Identification of a crystal with a specified density among crystals of two elements

The aim is to identify which of 9 crystals of two elements has a density of 8.35 g/cm³ within 0.40 g/cm³. Candidates are calculated one after another with MEAM in LAMMPS. For all candidates, the mean atomic mass is available in advance, as listed below.

```
candidate  structure  mean atomic mass (u)
Ni3Pt           Pmmm                 92.79
Li3Mg          Fm-3m                 11.28
CaMg            Cmmm                 32.19
Al7Co           P2/m                 30.98
FePd       CsCl type                 81.13
CuPd       CsCl type                 84.98
CoCu3           Cmmm                 62.39
LiMg2          P-62m                 18.52
TiCo       CsCl type                 53.40
```

Candidates are selected using a trend found in earlier results for crystals of two elements: those with a higher mean atomic mass mostly have a higher density. For CuPd, the first candidate, the calculated density is 11.11 g/cm³. A lower mean atomic mass is sought in the next candidate because the last result lies above the target. This leads to CoCu3, with 62.39 u, which gives 8.81 g/cm³. A linear estimate from the last two results places the target near a mean atomic mass of 57.87 u. The closest remaining candidate is TiCo, at 53.40 u, which yields 7.11 g/cm³. The search was ended at this stage. According to the guiding rule and the values computed so far, a mean atomic mass between 53.40 u and 62.39 u would be required. None of the untried candidates has a mean atomic mass in that range. The closest value, 8.81 g/cm³, was obtained for CoCu3.